Here the goal is a band gap of 0.732 eV for MgBe3Ge4P8 (C2), to within 0.010 eV, by adjusting the biaxial strain in the (001) plane. I did the calculations with PBEsol in GPAW 26.7.0 with local orbitals. For the structures I used HSE06 relaxations done in advance, with a different method from the one used here. Keep in mind that I can only compute at -2.25, -1.5, -0.75 and 0 %.

At -1.5 % the first calculation gives 0.881 eV.

This is above the target, but one run isn't enough to know where to go, so the second run was at -0.75 %, giving 0.952 eV.

Wrong direction. Going to -2.25 %, on the other side, gives 0.731 eV.

That is within the tolerance, so I stopped there.

Between the runs, an interpolation puts exactly 0.732 eV at about -2.245 %.